Which of 13 crystals that contain tin has a minimum direct gap of 3.1 eV, to within 0.1 eV? To answer this, the minimum direct gap is calculated with SCAN in VASP 6.6.1 for one candidate at a time. Each candidate is listed below with its mean atomic mass, which does not need to be calculated.

```
candidate                  mean atomic mass (u)
CaSnO3 (cubic perovskite)                 41.36
SnO2 (I4_1/amd)                           50.24
Sn2SO5 (C2/m)                             43.68
SnPb3Te4 (Cmmm)                          156.34
GeSn5N8 (F-43m)                           55.59
Si5Sn2Pb (P-42m)                          73.13
Sr2TiSnO6 (P4/mmm)                        43.78
HfGe2SnO8 (Cmmm)                          47.54
Cs2SnCl6 (Fm-3m)                          66.36
Sn3N4 (Fd-3m)                             58.88
SnSe2 (Fd-3m)                             92.22
Si5GeSn2 (P-42m)                          56.31
SnSiO4 (Cc)                               35.13
```

Earlier results for crystals that contain tin show that those with a higher mean atomic mass mostly have a smaller minimum direct gap, and this guides the choice of candidates.

The first calculation, for Sn3N4, gives a minimum direct gap of 0.8 eV.

The result lies below the target. A candidate with a lower mean atomic mass is therefore selected, namely SnSiO4, at 35.13 u, and its calculation yields 3.8 eV.

A linear estimate from the last two results suggests a mean atomic mass of roughly 40.67 u. Among the candidates left, CaSnO3 (41.36 u) is nearest, and its calculation yields 3.6 eV.

Since the value exceeds the target, the next candidate should have a higher mean atomic mass. The choice falls on GeSn5N8 (55.59 u), which gives 0.7 eV.

A straight line through the preceding two results meets the target at a mean atomic mass of approximately 43.81 u. The candidate closest to this is Sr2TiSnO6, with 43.78 u, and it yields 2.7 eV.

On a linear estimate, the target should be met at a mean atomic mass near 41.42 u. Sn2SO5, with a mean atomic mass of 43.68 u, is the nearest of the remaining crystals and gives 3.1 eV.

This crystal thus satisfies the criterion, and the search ends here.